The minimum direct gap of films with (100) faces and the search for a target value

The aim was to find, among 16 films with (100) faces, a crystal with a minimum direct gap of 1.40 eV within 0.10 eV. Calculations used PBEsol in Quantum ESPRESSO 7.5, one candidate after another. The table below lists the mean nearest-neighbour distance of each candidate from earlier calculations.

| candidate | crystal structure | film | mean nearest-neighbour distance (Å) |
|---|---|---|---|
| La2AlGaO6(100) | I4/m | 5.4 Å | 1.949 |
| BaZrS3(100) | Pnma | 7.1 Å | 2.551 |
| NaCuSe(100) | P4/nmm | 6.0 Å | 2.530 |
| Sc2GeTe2Se2(100) | Imm2 | 8.4 Å | 2.656 |
| KCdSb(100) | P4/nmm | 11.9 Å | 3.075 |
| CsCuO(100) | Cmcm | 8.9 Å | 2.209 |
| GaInSb2(100) | Pmn2_1 | 4.4 Å | 2.650 |
| MgCd4Se5(100) | I-4m2 | 8.6 Å | 2.574 |
| RbNaLi2O2(100) | Pmn2_1 | 5.2 Å | 1.971 |
| Sc2InN3(100) | C2/m | 6.8 Å | 2.226 |
| Li2SnO3(100) | Cmc2_1 | 5.0 Å | 1.896 |
| KLaC2O6(100) | Pmn2_1 | 10.2 Å | 1.526 |
| LaGaO3(100) | – | 8 Å, O at the surface | 2.024 |
| TaNbO5(100) | Pmn2_1 | 9.6 Å | 1.873 |
| HfTiO4(100) | C2/m | 15.0 Å | 1.962 |
| PbO2(100) | Pbcn | 10.1 Å | 2.119 |

For films with (100) faces, earlier results show that the minimum direct gap is mostly smaller where the mean nearest-neighbour distance is larger. The search made use of this.

We began with KLaC2O6(100), which gives 3.60 eV. To lower the result, we chose Sc2InN3(100), whose mean nearest-neighbour distance is larger (2.226 Å). This gives 0.94 eV. A straight line through the last two results puts the target at a mean nearest-neighbour distance of about 2.105 Å. Of the remaining candidates, PbO2(100) comes nearest (2.119 Å). It gives 0.25 eV. For PbO2(100), the value went the wrong way. The mean nearest-neighbour distance alone does not decide the result. To raise the result, we chose TaNbO5(100), whose mean nearest-neighbour distance is smaller (1.873 Å). This gives 2.18 eV. A linear estimate places the target near a mean nearest-neighbour distance of 1.972 Å. The closest remaining candidate is RbNaLi2O2(100), with 1.971 Å, which gives 1.44 eV. The result lies within the tolerance. This crystal is the one sought for a target of 1.40 eV, found after five runs.